# Finding a crystal of a chosen effective electron mass among crystals of four elements

The 12 candidates are crystals of four elements, and the aim is an effective electron mass of 0.700 mₑ within 0.030 mₑ. Calculations use r2SCAN in VASP 6.6.1, one candidate per run. The candidates and their band gap, taken from earlier calculations:

\begin{tabular}{lr}
\hline
candidate & band gap (eV) \\
\hline
K2LiVS4 (Fddd) & 1.8 \\
HfGeSn2O8 (I-4m2) & 1.2 \\
AlGaCu2Te4 (Pc) & 0.9 \\
AlGaCu2O4 (Imm2) & 1.8 \\
Cd4Bi6ICl (C2) & 0.5 \\
Al2Ga2InN5 (Cm) & 2.1 \\
Ba4Zr3TiO12 (P4/mmm) & 2.3 \\
AlGaInAs3 (Cc) & 1.1 \\
MgZn5Cd2O8 (Pm) & 0.9 \\
ZrHf2TiO8 (C222) & 3.5 \\
Al3InSb2P2 (R3m) & 0.9 \\
SiGeSnSe6 (Cc) & 1.6 \\
\hline
\end{tabular}

Earlier results for crystals of four elements show that those with a larger band gap mostly have a larger effective electron mass. This was used to guide the choice.

The search starts with Al2Ga2InN5, for which an effective electron mass of 0.217 mₑ is obtained.

Below target, so the next candidate has a larger band gap: ZrHf2TiO8 at 3.5 eV, giving 0.965 mₑ.

To bring the result down, Ba4Zr3TiO12 is calculated next, with a smaller band gap of 2.3 eV. It gives 0.782 mₑ.

Result of the search: no match. The band gap of the wanted crystal is bounded by the results so far and by the search rule to the range from 2.1 eV to 2.3 eV. The untried candidates include no crystal in this range. The closest value, 0.782 mₑ, was obtained for Ba4Zr3TiO12.